Among 10 crystals of four elements, a crystal with a density of 3.9 g/cm³, within 0.3 g/cm³, is sought. Candidates are calculated one after the other with PBE in VASP.

Known values of the mean atomic mass are available for every candidate, as listed here.

| candidate | mean atomic mass (u) |
|---|---|
| Al3InBP5 (Cm) | 36.14 |
| CaLaRu2O6 (Fm-3m) | 47.71 |
| BaSnSO2 (P4mm) | 64.02 |
| KZr2BiO6 (C2/m) | 52.65 |
| AlCoNiPt (P4mm) | 84.92 |
| LaAlAu3Si (P2/m) | 130.81 |
| Ba4TiSn3O12 (Im-3m) | 57.27 |
| TiTaNb2Si4 (Pmm2) | 65.87 |
| Pd2PtWSi4 (Pm) | 88.01 |
| LaLuY2O6 (P3m1) | 58.77 |

Among crystals of four elements, a higher mean atomic mass has mostly been found together with a higher density in earlier results. The choice of the next candidate is guided by this.

A first calculation was made for Pd2PtWSi4, giving 9.7 g/cm³. Since the result was too high, Al3InBP5 was chosen next for its lower mean atomic mass of 36.14 u. A value of 3.0 g/cm³ was obtained. The linear estimate based on the last two results is a mean atomic mass of about 43.11 u. Since CaLaRu2O6, with 47.71 u, comes nearest among the remaining candidates, it was chosen, and 6.4 g/cm³ was found. The search has been concluded without a match. On the basis of the results obtained so far and the rule used to guide the search, the wanted crystal is expected to have a mean atomic mass between 36.14 u and 47.71 u, but none of the untried candidates falls in that range. The closest result, 3.0 g/cm³, was obtained for Al3InBP5.